The question here is at which share of Ni replaced by Pd the density of Ni4Ir4Si5Ge3 (Pm) reaches 10.622 g/cm³, within 0.020 g/cm³. We answer it with r2SCAN calculations in the unnamed code. Keep in mind that calculations can be run only at 0, 25, 50, 75 and 100 %, so the answer has to be one of these settings.

A first run at 100 % yields 10.732 g/cm³. Because the first run already sat at the end of the range and came out too high, every remaining setting lies on one side of it. We therefore continued with 50 % and obtained 10.546 g/cm³.

Following a straight line through the last two runs leads to roughly 70 %. The closest available setting, 75 %, yields 10.634 g/cm³. Since this is within the tolerance, we stop here.